At which pressure does the density of GaIn2Te2Se (Immm) come to 7.037 g/cm³, within 0.020 g/cm³? We answer this with PBEsol runs in VASP. The setup allows runs at 0, 1, 2 and 3 GPa and at no other settings.

We begin with 0 GPa, which yields 6.682 g/cm³. So far the value is too low, and pressure raises the density. This points to 2 GPa as the next setting. It gives 6.918 g/cm³.

Drawing a straight line through the last two points puts the target near 3.0 GPa. At 3 GPa, the nearest option, we obtain 7.026 g/cm³. That is within the tolerance. The search takes three runs in total.